Matching a desired effective electron mass within crystals of space group Cm

The aim is to identify, from 11 crystals of space group Cm, a crystal whose effective electron mass equals 1.2 mₑ with a tolerance of 0.1 mₑ. Candidates are calculated one after another with PBEsol in VASP 6.6.1.

For each candidate, the band gap is already available from earlier calculations and is reported below.

```
candidate	band gap (eV)
Hf2TiGeO8	3.08
AlB3PN3	0.43
AlGa7As6P2	0.78
Y3AlGa2N6	1.58
Ga7As2P3N2	0.43
AlGa4As4P	0.96
MgVAsO6	2.19
Na4SiGeO6	3.34
Sc4HfSi2GeO14	4.42
ZnHgS2	0.46
Sc2In4O9	1.78
```

Earlier results for crystals of space group Cm indicate that those with a larger band gap mostly also have a larger effective electron mass, and this trend guides the choice of candidates.

1. The initial calculation, for AlGa4As4P, returns an effective electron mass of 0.1 mₑ.
2. Since the result lies below the target, the next candidate should have a larger band gap. The choice is Sc2In4O9 (1.78 eV), giving 0.3 mₑ.
3. The result is below the target, so MgVAsO6, with a larger band gap of 2.19 eV, is calculated next and gives 2.9 mₑ.

The search concludes without identifying a suitable crystal. The data gathered so far, together with the search criterion, place the required band gap in the range 1.78 eV to 2.19 eV, yet no candidate still awaiting calculation lies in this range. The nearest value, 0.3 mₑ, belongs to Sc2In4O9.